### Looking through crystals with the rock-salt structure for a suitable effective hole mass

The task is to find which of 11 crystals with the rock-salt structure comes to an effective hole mass of 1.04 mₑ, allowing 0.04 mₑ. The candidates are calculated with r2SCAN+D3(BJ) in GPAW 26.7.0, one at a time. Earlier calculations give the band gap for every candidate, as shown in the following table.

```
candidate  band gap (eV)
AgBr                 1.3
AgCl                 1.4
KI                   4.7
CuBr                 0.6
RbBr                 5.0
NaCl                 6.1
NaBr                 5.1
SrS                  2.9
SrSe                 2.7
KCl                  6.0
BaS                  2.5
```

The choice of candidates was guided by a trend seen in earlier results for crystals with the rock-salt structure: those with a larger band gap mostly have a larger effective hole mass. The first calculation is for SrS and gives 0.57 mₑ. This is too low, so the next candidate has a larger band gap: NaBr, with 5.1 eV. It gives 1.02 mₑ. This is within the tolerance of the target, so this crystal is the one that was looked for.